# Locating the pressure at which Al2CO (P-6m2) attains a target lattice parameter a

This search seeks the pressure for which Al2CO (P-6m2) has a lattice parameter a of 3.432 Å, with a tolerance of 0.003 Å. Each run is a PBEsol calculation performed in VASP. Within this study, a crystal can be evaluated at 0, 3, 6 and 9 GPa only.

A first calculation is made at 0 GPa and returns 3.454 Å. The result up to this point is too high. Given that pressure usually shortens the lattice parameters, the setting 3 GPa is examined next. It gives 3.433 Å. This agrees with the target of 3.432 Å within the tolerance, and the search ends after two runs.